Here we want to know what biaxial strain in the (0001) plane brings the elastic constant C44 of ScInN2 (P3m1) to 34.9 GPa, within a tolerance of 0.7 GPa. Each step is a calculation with PBEsol using Quantum ESPRESSO 7.5. For this question, the allowed settings are -3, -2, -1 and 0 %. A run at any other setting is not possible.

To begin, a run at 0 % yields 48.7 GPa. With the first run at the end of the range and its value too high, the settings on one side are all that is left. The run with −2 % gives 39.5 GPa. Using a straight line through the two latest results, the estimate is about −3.0 %. The closest setting we can use is −3 %, and it yields 34.7 GPa. Here the result matches the target of 34.9 GPa within the tolerance, and the search ends.